To identify which of 11 crystals that contain iron has a net spin moment per atom of 0.53 μB within 0.05 μB, we calculate the candidates one at a time with revTPSS in VASP 6.6.1. The structures come from a prior relaxation with PBEsol.

Earlier calculations report the density of states near the Fermi level of all candidates, and the table below summarises these values.

```
candidate	DOS within 0.2 eV of the Fermi level (states/eV per atom)
Fe2Pb (P6_3/mmc)	0.880
Fe2Co2Ni (I4mm)	1.047
Sc2MnFeSi2 (P-4m2)	0.801
MnFeNi3Pd3 (P-4m2)	0.600
FeCo2Pt (P2/m)	0.837
HfFe2PbO6 (R32)	0.461
LaFe2PbO6 (R32)	0.353
MnFeNiPt (P4mm)	0.637
LaFeO3 (cubic perovskite)	0.482
FeCoPd (P3m1)	1.103
BaHfFe2O6 (P4/mmm)	0.465
```

For crystals that contain iron, earlier results link a higher density of states near the Fermi level to a larger net spin moment per atom in most cases, which directs the search. We start with Fe2Co2Ni, whose net spin moment per atom comes out at 1.88 μB. The value exceeds the target, and we choose LaFeO3, whose density of states near the Fermi level is lower at 0.482 states/eV per atom. It gives 0.54 μB. The result identifies this crystal as the one sought.